At which biaxial strain in the (001) plane does the maximum zone-centre phonon frequency without LO shift of ZnSe (rock salt) come to 129.27 cm⁻¹, within 3.00 cm⁻¹? Calculations with LDA in CP2K 2026.2 answer this. Runs are available only at the following settings: 0, +1, +2 and +3 %.

At 0 %, the starting point, the result is 90.19 cm⁻¹. A first run at the edge of the range gave too low a value. There is nothing further out to try, so the search moves inward to +1 %, which yields 110.40 cm⁻¹. From a straight line through the two latest results, the target should be reached at roughly +1.9 %. At +2 %, the nearest setting available, the result is 127.94 cm⁻¹. That is within the tolerance of the target, so the search ends after three runs in total.